For NbAl3 (I4/mmm) I look for the pressure that brings the lattice parameter a to 3.77 Å, give or take 0.01 Å, using PBE in SIESTA 5.4.2. Runs are possible at 0, 5, 10 and 15 GPa only, so I have to work with those points.

I start at 5 GPa, which gives 3.81 Å.

Pressure usually shortens the lattice parameters. With the current value too high, that points me to 10 GPa, and the run there gives 3.77 Å. This is close enough to 3.77 Å, and the search ends.